The question here concerns MoTeS (Cm): what strain along [001] under uniaxial stress brings its mean nearest-neighbour distance to 2.4929 Å, give or take 0.0006 Å? Calculations with LDA, carried out in CP2K 2026.2, provide the answer. A run is possible at each of 0, +1.5, +3 and +4.5 %, and these are the only settings we can use.

A first calculation at 0 % returns 2.4854 Å.
The result up to this point is too low. It is known that stretching a crystal usually moves its atoms apart, so the setting has to be shifted accordingly, and with +1.5 % the calculation gives 2.4891 Å.
From the last two points, a straight line hits the target at about +3.0 %. Running at +3 %, as close as the settings allow, yields 2.4929 Å.
That is within the tolerance around the target of 2.4929 Å, which brings the search to an end.

For reference, every run discussed so far is collected in the following table, in the order in which it was carried out.

| strain (%) | mean nearest-neighbour distance (Å) |
|---|---|
| 0 | 2.4854 |
| 1.5 | 2.4891 |
| 3 | 2.4929 |